# Tuning the c-axis product of resistivity and mean free path of Sn (I4_1/amd) by pressure

The task is to locate the pressure at which Sn (I4_1/amd) reaches a c-axis product of resistivity and mean free path of 8.837 ×10⁻¹⁶ Ω m², with a tolerance of 0.040 ×10⁻¹⁶ Ω m². Calculations were done with PBEsol in VASP. Only the following settings can be checked: 0, 2, 4, 6 and 8 GPa.

The first run, at 6 GPa, gives 8.638 ×10⁻¹⁶ Ω m². Since the value is too low and the direction is not yet known, a second run was made at 8 GPa. It gives 8.444 ×10⁻¹⁶ Ω m².

Drawing a straight line through the last two results puts the target near 3.9 GPa. At 4 GPa, the nearest setting available, the result is 8.852 ×10⁻¹⁶ Ω m². That is within tolerance of the target, so the search stops here.